Which biaxial strain in the (0001) plane gives AlGa3Cu4O8 (P-3m1) a band gap of 1.00 eV, to within 0.01 eV? We find out by calculating with PBE in VASP. The settings we can actually compute are -2.4, -1.2, 0, +1.2 and +2.4 %, and that is the full list.

We begin with 0 %, which gives 0.93 eV.
We're below the target, but with a single run we can't tell which direction helps. So we run at −2.4 % and get 1.00 eV.
That is within the tolerance, so we stop here after two runs.